Target volume per atom across crystals of space group C2/m that contain oxygen

This search looks for a volume per atom of 20.039 Å³, within 0.400 Å³, among 10 crystals of space group C2/m that contain oxygen, calculating one candidate at a time with SevenNet-l3i5 in SevenNet 0.13.0. The candidates and their known mean atomic masses:

```json
[
  {"candidate": "Mg4Zn3O7", "mean atomic mass (u)": 29},
  {"candidate": "SiGeSn2O8", "mean atomic mass (u)": 39},
  {"candidate": "Sr2TaSnO6", "mean atomic mass (u)": 57},
  {"candidate": "Y4SbClO4", "mean atomic mass (u)": 58},
  {"candidate": "V2Zn2O7", "mean atomic mass (u)": 31},
  {"candidate": "TaAsO", "mean atomic mass (u)": 91},
  {"candidate": "Ga2O3", "mean atomic mass (u)": 37},
  {"candidate": "Zn2CuSnO4", "mean atomic mass (u)": 47},
  {"candidate": "Li2Al3AgO6", "mean atomic mass (u)": 25},
  {"candidate": "TiO2", "mean atomic mass (u)": 27}
]
```

Earlier results for crystals of space group C2/m that contain oxygen show that a higher mean atomic mass mostly goes with a larger volume per atom. This guides the choice. The first candidate is V2Zn2O7, with a volume per atom of 12.678 Å³. Since the result lies below the target, Y4SbClO4 comes next, with a higher mean atomic mass of 58 u. Its value is 19.107 Å³. A higher mean atomic mass should raise the result, so TaAsO (91 u) follows and gives 20.223 Å³. That matches the target of 20.039 Å³, so this is the crystal sought. The search ends after three runs.